Matching a wanted ionisation energy within sheets that contain bromine

Out of 11 sheets that contain bromine, which has an ionisation energy of 5.810 eV, within 0.090 eV? I computed candidates one after another with HSE06@PBE in GPAW. Relaxation was done separately, with r2SCAN+D3(BJ). Each candidate's band gap, from earlier calculations:

| candidate | form | band gap (eV) |
|---|---|---|
| IrBr3 | 2 layers | 2.917 |
| InBr3 | 2 layers | 3.934 |
| Nb2SeS3Br4 | 2 layers | 2.159 |
| NbS2Br2 | single layer | 2.567 |
| MoTe4Br | 2 layers | 1.398 |
| Cd3Br4Cl2 | single layer | 4.604 |
| ZrBrN | 2 layers | 3.135 |
| CdBr2 | turned 180°, Br over Br | 4.240 |
| Mg4I5Br3 | 2 layers | 4.685 |
| AuBr | 2 layers | 2.595 |
| ZrPbBr6 | single layer | 4.028 |

Going by past results for sheets that contain bromine, those with a larger band gap mostly show a higher ionisation energy, and the candidate is chosen accordingly.

1. The first candidate is Mg4I5Br3, with an ionisation energy of 7.038 eV.
2. Above the target. A smaller band gap is tried with ZrBrN (3.135 eV), which gives 7.044 eV.
3. That went against the rule of thumb: ZrBrN is further from the target, so more than the band gap matters. Since the value is too high, the next candidate is Nb2SeS3Br4, whose band gap is smaller (2.159 eV). Result: 5.820 eV.

So this one matches 5.810 eV, and the search ends here.